Selecting by band gap among crystals of three elements

My question here is which of 13 crystals of three elements reaches a band gap of 1.87 eV, with a tolerance of 0.08 eV. I answered it by calculating candidates one after another with TASK in GPAW. Before these calculations, I relaxed the structures with a different method, HSE06. The table below gives the mean atomic mass of every candidate, which was known before the search began.

| candidate | mean atomic mass (u) |
|---|---|
| CaPbP2 (I-42d) | 77.3 |
| SnPb5S6 (C2/m) | 112.3 |
| Sr3PbO4 (Pm-3m) | 66.8 |
| HfGeO4 (I4_1/amd) | 52.5 |
| Cu2SiS3 (Cmc2_1) | 41.9 |
| NaAsSe2 (R3m) | 64.0 |
| BaZrN2 (P4/nmm) | 64.1 |
| ZrZnO3 (I4/mcm) | 40.9 |
| MgPbP2 (I-42d) | 73.4 |
| NbTlO4 (P2/c) | 60.2 |
| CuBiS2 (I-42d) | 84.2 |
| NbBiO4 (P2/c) | 61.0 |
| CdGeP2 (I-42d) | 61.7 |

To choose among the candidates, I rely on a trend seen in earlier results for crystals of three elements: where the mean atomic mass is higher, the band gap is mostly smaller.

I began with NaAsSe2, for which the band gap comes out as 1.22 eV. Since the value falls short of the target, the next candidate should have a lower mean atomic mass. I chose HfGeO4 (52.5 u) and obtained 6.26 eV. A straight line through the last two results puts the target at a mean atomic mass of about 62.5 u. Of the remaining candidates, CdGeP2 comes nearest, at 61.7 u, and it gives 1.83 eV. This crystal is the one sought, and three runs were enough to find it.